Which of 12 crystals that contain lead has an elastic constant C44 of 43.54 GPa, to within 2.00 GPa? To find out, the elastic constant C44 is calculated for one candidate at a time with SevenNet-l3i5 in SevenNet. The formation energy of every candidate is known from earlier calculations and is listed here.

| candidate | formation energy (eV/atom) |
|---|---|
| Si11Pb (P3m1) | 0.1373 |
| Sc2Pb3O5F2 (I4/mmm) | −2.4045 |
| BaSrPb2O6 (P4/mmm) | −1.6471 |
| Ge4Sn5Pb (R3m) | 0.0689 |
| HfTiPb2O6 (P4/mmm) | −2.4075 |
| HfTiPb2O6 (Fm-3m) | −2.4166 |
| Na2SnPbO4 (P-6m2) | −1.3341 |
| La2TiPbO6 (R-3) | −2.8080 |
| CdPbTe2 (R3m) | −0.3519 |
| TiNbPb2O6 (R3m) | −2.1169 |
| PbS (rock salt) | −0.5448 |
| SiGe2Pb (P-4m2) | 0.1621 |

Looking at earlier results for crystals that contain lead, a higher formation energy generally comes with a lower elastic constant C44. This trend, limited to crystals that contain lead, shapes the search. The search opens with TiNbPb2O6, and the result is 49.16 GPa. To bring the value down, the next choice has a higher formation energy: BaSrPb2O6, at −1.6471 eV/atom, giving 45.05 GPa. This is the crystal being sought, so the search ends here.